I want the density of Al2S3 (P6_1) to come to 2.28 g/cm³, within 0.01 g/cm³, and I search for the biaxial strain in the (0001) plane that achieves this with PET-MAD-S 1.6 calculations in UPET. Keep in mind that the calculations cover just -1, 0, +1 and +2 %. Values in between were not computed.

I begin with −1 %, which yields 2.37 g/cm³.

The current result is too high. I use the fact that stretching a crystal usually lowers its density to choose the side, and run 0 %. The result is 2.34 g/cm³.

I fit a straight line to the last two runs and read off about +2.0 %. The run at +2 %, the nearest available setting, gives 2.28 g/cm³.

This is within the tolerance of the target, so I stop here after three runs.